## Which of the crystals that contain selenium reaches the wanted band gap

The search covers 12 crystals that contain selenium and looks for a band gap of 1.345 eV, allowing 0.080 eV. Candidates are calculated singly with revTPSS, using VASP.

Earlier calculations already provide the formation energy for every candidate, and these values are collected in the following table.

```
candidate,structure,formation energy (eV/atom)
MgZnSe2,P3m1,-0.9584
NaSbSe2,Pmmn,-0.6753
Zn4Te3Se,P-43m,-0.4121
Hg4TeSe2S,P4/mmm,-0.0268
Zn3TeSeS,Imm2,-0.5389
GeSnSeS,P3m1,-0.3067
Ge4SnTe4Se,Cm,-0.1721
Cd2SeS,P4/mmm,-0.4969
Na2CdSe2O6,R-3m,-1.1733
Be4Te3Se,P-43m,-0.4514
NaLiSb2Se4,Pmm2,-0.6658
CuSe,rock salt,-0.0324
```

The choice is guided by earlier results for crystals that contain selenium, where the band gap is mostly smaller when the formation energy is higher.

1. The search starts with Na2CdSe2O6, and the calculation gives 3.881 eV.
2. With the last result too high, Be4Te3Se is chosen next for its higher formation energy of -0.4514 eV/atom. Its calculation gives 2.000 eV.
3. A linear estimate based on the last two results points to a formation energy of about -0.2000 eV/atom, so Ge4SnTe4Se, whose formation energy of -0.1721 eV/atom is nearest among those left, is calculated next. It gives 0.382 eV.
4. The linear estimate from the last two results is a formation energy of about -0.3383 eV/atom. Among those left, GeSnSeS lies closest (-0.3067 eV/atom) and gives 0.000 eV.
5. Against the rule of thumb, the result for GeSnSeS lies further from the target than before, so the formation energy does not account for everything. The search proceeds. Since the result lies below the target, a crystal with a lower formation energy is taken next: Zn4Te3Se, at -0.4121 eV/atom, which gives 1.277 eV.

Since the result lies within the tolerance around the target of 1.345 eV, this crystal is the one sought, and the search is complete.